We seek the share of Sn replaced by Ge at which ZnCdSn2O6 (R3) has a band gap of 1.112 eV, to within 0.030 eV. The band gap is calculated with PBE using CP2K. Consider only 0, 25, 50 and 100 %, since runs at any other setting are not possible here.

Start with 100 %. The result is 1.519 eV.

At the outermost setting the value is too high. The remaining candidates all lie on one side, and the next is 50 %. This run gives 1.126 eV. The tolerance is satisfied, and the search is complete.